## Effective hole mass across crystals of three elements: locating a match

Here 12 crystals of three elements are searched for an effective hole mass of 0.9 mₑ, within 0.1 mₑ. revTPSS runs in VASP take them one after another.

Candidates and their band gap, from earlier calculations:

\begin{tabular}{lrr}
\hline
candidate & structure & band gap (eV) \\
\hline
Al2SbAs & R3m & 0.7 \\
ZrSi3O8 & C2/m & 3.2 \\
TaCu3S4 & P-43m & 2.0 \\
Sc2CdS4 & spinel & 1.1 \\
ScAgO2 & P6\_3/mmc & 2.2 \\
HfSiO4 & I4\_1/amd & 5.5 \\
Si3GeO8 & C2/m & 3.8 \\
GaIn3S6 & R3 & 0.6 \\
NbCoSi & half-Heusler & 0.9 \\
Si3CO8 & C2/m & 3.1 \\
HfGeO4 & I4\_1/amd & 4.3 \\
CsLuS2 & R-3m & 1.8 \\
\hline
\end{tabular}

The choice rests on earlier results for crystals of three elements. There, the effective hole mass is mostly larger where the band gap is larger. To begin, GaIn3S6 was calculated. It gives 0.7 mₑ. Below target, so Sc2CdS4 is chosen for its larger band gap of 1.1 eV. It yields 0.4 mₑ. The rule of thumb fails for Sc2CdS4, whose result drifted from the target. More than band gap is at work. To bring the value up, the next candidate has a larger band gap: ScAgO2 (2.2 eV). It returns 1.7 mₑ. Linear estimate from the last two results: a band gap near 1.5 eV. Of the remaining candidates, CsLuS2, at 1.8 eV, comes nearest. Result: 0.5 mₑ. Joining the last two results by a straight line points to a band gap of roughly 1.9 eV. TaCu3S4 lies nearest with 2.0 eV and yields 0.8 mₑ. The search ends here, after five runs. This crystal is the one sought.